Setting the density of Ti6CrAlC4 (P-6m2) by varying the biaxial strain in the (0001) plane

At which biaxial strain in the (0001) plane does the density of Ti6CrAlC4 (P-6m2) come to 4.517 g/cm³, within 0.004 g/cm³? This is determined with MACE-MPA-0 in MACE. Calculations are available for -0.5, 0, +0.5 and +1 % only.

A first run at 0 % gives 4.578 g/cm³.

So far the value is too high. +0.5 % is tried next, since stretching a crystal usually lowers its density. It gives 4.548 g/cm³.

From the last two runs, a straight line suggests about +1.02 %. The closest setting available is +1 %, which yields 4.518 g/cm³.

This result lies within the tolerance, so no further runs are made.

The complete sequence of runs is given in the table below.

\begin{tabular}{lr}
\hline
strain (\%) & density (g/cm³) \\
\hline
0 & 4.578 \\
0.5 & 4.548 \\
1 & 4.518 \\
\hline
\end{tabular}